Our goal here: a volume per atom of 12.489 Å³ for Ti4Co7Si3Ge3 (R3m), within 0.030 Å³, by choosing the right biaxial strain in the (0001) plane. All runs are done with r2SCAN in VASP. You can pick from -3, -2, -1 and 0 %, and no other settings are possible for the runs.

Our starting point is -2 %, with a result of 12.132 Å³. We know that stretching a crystal usually gives it more volume. With the current value too low, that points towards -1 %, and the run there gives 12.307 Å³.

The linear estimate from the last two runs is about 0.0 %. At 0 %, the nearest available setting, we get 12.484 Å³. This is within the tolerance of the target, so the search stops here.